Calculations with MACE-MPA-0 in MACE 0.3.16 are used to find which of 15 crystals that contain strontium reaches a Debye temperature of 245 K, within 10 K. We go through the candidates one by one.

Before we begin, it helps to see what is known. Earlier calculations give the following mean nearest-neighbour distances for the candidates.

| candidate | structure | mean nearest-neighbour distance (Å) |
|---|---|---|
| SrSi2 | CdI2 type | 2.673 |
| BaSrZr2O6 | Amm2 | 2.239 |
| SrHfO3 | cubic perovskite | 2.242 |
| SrCaSb | I4/mmm | 3.382 |
| Sr4TiSnO8 | C2/m | 2.136 |
| SrTaZn4Sb4 | P2/m | 2.769 |
| SrHfSi3O9 | P-6c2 | 1.742 |
| SrGa2Pd2 | I4/mmm | 2.719 |
| SrMgS2 | P4/mmm | 2.862 |
| Sr2HfNbO6 | P4/m | 2.186 |
| SrCa3 | Cu3Au type | 4.005 |
| Sr2TiPbO6 | P4/mmm | 2.162 |
| Sr2OsGeO6 | Fm-3m | 2.101 |
| Sr2ScTaO6 | P4/mmm | 2.153 |
| BaSrCuTeO2 | P4/mmm | 2.505 |

In earlier results for crystals that contain strontium, crystals with a larger mean nearest-neighbour distance mostly show a lower Debye temperature. The choice of candidate follows this trend. First in line is Sr2HfNbO6. The calculated Debye temperature is 485 K. The value is above the target. We therefore choose SrCaSb, which has a larger mean nearest-neighbour distance of 3.382 Å, and obtain 243 K. This is within the tolerance of the target, so this crystal is the one we were looking for.